## Target ionisation energy within films that contain aluminium: candidate search

From 9 films that contain aluminium, a crystal with an ionisation energy of 5.75 eV, within 0.04 eV, is to be found. Candidates are calculated singly with PBEsol+D3(BJ) in VASP. Relaxation of the crystal structures had been carried out with PBEsol in advance. For each candidate, the band gap from previous calculations is shown in the table below.

```
candidate               crystal structure                    film  band gap (eV)
AlGaInP3(11-20)                      P3m1                   5.9 Å           0.51
AlBN2(11-20)                         P3m1                   5.7 Å           2.34
Al3InSb3As(11-20)                     R3m                  17.3 Å           0.44
AlGaAsN(11-20)                       P3m1                  10.6 Å           0.30
AlN(10-10)                       wurtzite                   5.4 Å           2.54
Al2Ga2In2Sb3As3(10-10)                  –  7 Å, Sb at the surface           0.15
GaAlAs2(010)                       Pmc2_1                  20.8 Å           1.09
AlGa3In2As6(10-10)                   P31m                  18.4 Å           0.68
AlGaInAs3(10-10)                        –  7 Å, As at the surface           0.88
```

Among films that contain aluminium, a larger band gap has mostly been found together with a higher ionisation energy in earlier calculations, and the search is guided accordingly.

1. For AlBN2(11-20), the first candidate, the ionisation energy comes out as 5.13 eV.
2. This is too low, so a crystal with a larger band gap is taken next: AlN(10-10), with 2.54 eV. It gives 5.76 eV.

The crystal sought is thus identified after two runs.